## A target mean nearest-neighbour distance among crystals of four elements

Which of 12 crystals of four elements has a mean nearest-neighbour distance of 2.45 Å, within 0.03 Å? We calculate the mean nearest-neighbour distance for one candidate at a time with r2SCAN in the unnamed code.

The mean atomic mass of every candidate is known in advance. It is listed below.

```
candidate    structure  mean atomic mass (u)
YCd4AsO4        P4/mmm                 67.75
Si3GeSn2N8          Pm                 36.17
Zn4TeSe2S         P3m1                 72.39
Na2PdI2Br4      I4/mmm                 80.65
BaZnSeO             Pm                 74.42
WSiGe2O8          Cmm2                 40.43
GaInSbAs            Cm                 95.31
HfTi3Al2C2        P3m1                 50.01
HfTi2Pb3O9        Cmmm                 69.32
ZrIr6Si3Ge3      P-6m2                118.98
Ni2Cu3AgSn2         Pm                 81.66
ZnGaAuSe3           Cm                 94.83
```

A guide for crystals of four elements: when the mean atomic mass is higher, the mean nearest-neighbour distance is mostly larger. Earlier results show this. The first candidate is YCd4AsO4. Its mean nearest-neighbour distance comes out as 2.32 Å. That is too low. So we take a crystal with a higher mean atomic mass: Na2PdI2Br4, at 80.65 u. It gives 2.82 Å. A straight line through the last two results puts the target at a mean atomic mass of about 71.10 u. The closest remaining candidate is Zn4TeSe2S, at 72.39 u. It gives 2.44 Å. That matches the target of 2.45 Å. The search ends here.